# Finding the share of P replaced by As at which ZnSiP2 (I-42d) reaches a chosen lattice parameter a

This part asks at which share of P replaced by As the lattice parameter a of ZnSiP2 (I-42d) comes to 5.3598 Å, with a tolerance of 0.0100 Å. To answer this, calculations were run with PBEsol in GPAW 26.7.0. Only a fixed set of settings is available for the runs, namely 0, 25, 50, 75 and 100 %.

The first run, at 75 %, gives 5.5325 Å.

This is too high, and one run alone does not show which way to go, so a second run is made at 25 %. It gives 5.4151 Å.

A linear estimate from the last two runs gives about 1 %. The next run is therefore made at 0 %, the nearest available setting, and gives 5.3579 Å.

This meets the target of 5.3598 Å within the tolerance, and the search ends.